For Ga2Au (antifluorite), the goal is a maximum zone-centre phonon frequency without LO shift of 168 cm⁻¹ within 2 cm⁻¹, and the pressure that gives it is sought through PBEsol calculations in the unnamed plane-wave code. The available settings were limited to 0, 2.5, 5 and 10 GPa.

With the setting at 0 GPa, the first result is 150 cm⁻¹. A value below the target came from the very first run, which used an extreme setting. Only the settings on the opposite side are left, and 5 GPa is tried next, giving 168 cm⁻¹. Here the target of 168 cm⁻¹ is met within the tolerance, after two runs in total.